Using LAK in VASP 6.6.1, runs on AlIn3As4 (P-43m) are made at several values of shear strain between [110] and [001] until the band gap comes to 0.81 eV, within 0.01 eV. The geometries were not relaxed in these calculations but taken from an earlier relaxation with PBE. Calculations could be carried out only at the following settings: 0, +1.5, +3 and +4.5 %.

A first calculation was made at 0 %. It gave 0.92 eV. Because the first run was made at the extreme setting and its result was too high, the search can proceed in one direction only. The run at +3 % followed and gave 0.81 eV. This result falls within the accepted tolerance around the target of 0.81 eV. No further setting was tested.